## Finding the strain along [001] under uniaxial stress that gives ZrTi2SnO8 (I-4) the wanted volume per atom

At which strain along [001] under uniaxial stress does the volume per atom of ZrTi2SnO8 (I-4) come to 10.81 Å³, within 0.02 Å³? Calculations with PBEsol in VASP 6.6.1 answer this. Keep in mind that calculations are possible at -2.4, -1.2, 0, +1.2 and +2.4 % only.

Starting at −2.4 %, the result is 10.50 Å³. So far the result is too low, and it is known that stretching a crystal usually gives it more volume. The search therefore continues with 0 % and obtains 10.65 Å³. Next, a linear estimate from the last two runs gives about +2.6 %, so the run is made at +2.4 %. It gives 10.81 Å³. Since this is within the tolerance, no further runs are needed. In total the search took three runs.